Target mean nearest-neighbour distance in crystals that contain indium

Goal: find, among 13 crystals that contain indium, a crystal whose mean nearest-neighbour distance is within 0.02 Å of 2.68 Å. The mean nearest-neighbour distance of each candidate is calculated separately with WC in SIESTA 5.4.2.

The mean atomic mass of each candidate is known in advance:

```
candidate      structure  mean atomic mass (u)
YAlInN3             P4mm                  45.5
In2Cu9Sn           P-3m1                  76.7
InNiAuSn            P3m1                 122.3
Sc4AlGaIn2N8          Cm                  38.6
Ga2In2SbAs3          R3m                  89.5
InAgS2             I-42d                  71.7
In2SbAs            P-4m2                 106.6
AlIn2SbAs2          Imm2                  88.0
GaIn2AsP2           P3m1                  72.7
Ga5InAs3P3          P3m1                  65.1
GaIn3Te2Se2         F222                 103.4
MgSc4HfIn2O12         C2                  40.2
CaIn2C2             P2/m                  58.7
```

Among crystals that contain indium, a higher mean atomic mass has mostly gone with a larger mean nearest-neighbour distance in earlier results, and the search uses this as a guide.

1. We start with In2SbAs: 2.73 Å.
2. Since the value is above the target, the next candidate has a lower mean atomic mass: GaIn3Te2Se2 at 103.4 u, giving 2.89 Å.
3. The result for GaIn3Te2Se2 departs from the expected trend, which shows that the mean atomic mass is only a rough guide. The search proceeds. To bring the value down, In2Cu9Sn is chosen for its lower mean atomic mass of 76.7 u. It yields 2.68 Å.

This crystal meets the target of 2.68 Å, and the search stops here.